So here's the problem: for P (Cmce), what number of layers gives an energy above the bulk of 0.638 J/m², to within 0.004 J/m²? We'll work it out with PBE+D3(BJ) calculations in GPAW. We can only run the calculation at a fixed set of settings, namely 1, 2, 3 and 4 layers.

So first we try 4 layers. That gives 0.663 J/m². So the opening run was at the edge of the range, and it gave too high a value. There is no room to go further out, which means every remaining candidate is on one side. We take 3 layers next and get 0.655 J/m². The last step helped but didn't get us there, so we push on to 2 layers, which gives 0.637 J/m². Since this is within the tolerance of the target value, there is no need for another run.